Goal: a change in volume per atom of 0.75 %, within 0.08 %, among 14 zinc-doped crystals. Candidates are calculated singly with PBEsol in the unnamed code.

Earlier calculations give the distance to the site's neighbours of each candidate:

| candidate | crystal structure | defect | mean distance to neighbours (Å) |
|---|---|---|---|
| GaFe3 | Cu3Au type | Zn-doped, cell of 32 atoms | 2.539 |
| Al4NiPtIrRu | Pmmm | Zn-doped, cell of 32 atoms | 2.784 |
| ThRhSi3 | I4mm | Zn-doped, cell of 25 atoms | 2.522 |
| Li7Mg | P-6m2 | Zn-doped, cell of 48 atoms | 2.915 |
| AlAgSnTe4 | I-4 | Zn-doped, cell of 35 atoms | 2.647 |
| Co3PtSi4 | R3 | Zn-doped, cell of 32 atoms | 2.632 |
| AlPd | P2_13 | Zn-doped, cell of 32 atoms | 2.626 |
| TiAl4Mo | Amm2 | Zn-doped, cell of 36 atoms | 2.789 |
| BaAl2O4 | P6_322 | Zn-doped, cell of 42 atoms | 1.899 |
| HfNi2Si2 | I4/mmm | Zn-doped, cell of 25 atoms | 2.324 |
| Sc2GaInO6 | R3 | Zn-doped, cell of 40 atoms | 2.089 |
| Al2Ga4P5N | C2 | Zn-doped, cell of 36 atoms | 2.043 |
| GaAlN2 | P-4m2 | Zn-doped, cell of 32 atoms | 2.000 |
| Al5As3P2 | R3m | Zn-doped, cell of 40 atoms | 2.416 |

For zinc-doped crystals, earlier results link distance to the site's neighbours and change in volume per atom: where the distance to the site's neighbours is larger, the change in volume per atom is mostly smaller. This trend guides the choice.

First comes Zn-doped GaFe3, whose change in volume per atom is -0.21 %. The value falls short of the target. A crystal with a smaller distance to the site's neighbours is next, Zn-doped HfNi2Si2 with 2.324 Å, and it gives 0.62 %. Too low, so we move to a smaller distance to the site's neighbours. For Zn-doped Sc2GaInO6, with 2.089 Å, the result is 0.59 %. For Zn-doped Sc2GaInO6, the result lies further from the target than before. This shows that the distance to the site's neighbours does not determine everything. As the result is too low, Zn-doped Al2Ga4P5N is taken next, its distance to the site's neighbours of 2.043 Å being smaller. The calculation gives -0.13 %. The step to Zn-doped Al2Ga4P5N went the wrong way, contrary to the rule of thumb. The distance to the site's neighbours is only part of the picture. Since the value is too low, the next candidate has a smaller distance to the site's neighbours: Zn-doped BaAl2O4, with 1.899 Å. Result: 0.79 %. The match is within the tolerance, so the search over crystals is complete.